The aim is a mean nearest-neighbour distance of 2.162 Å for Ba2TiNbO6 (P4/mmm), within 0.001 Å, by changing the shear strain between [100] and [001]. Each setting was calculated with PBEsol, using Quantum ESPRESSO. One thing to be aware of is that the setting cannot be varied freely. Runs are possible at 0, +1.12, +2.25 and +3.38 % and at no other values.

A first run at 0 % gives 2.170 Å. Starting at an extreme setting has a useful consequence here: the value was too high, so every remaining candidate lies on the same side. The next run used +1.12 % and returned 2.168 Å.

The value moved toward the target, though not far enough. Going further, to +3.38 %, gives 2.162 Å. That is close enough to 2.162 Å, so no further runs were needed.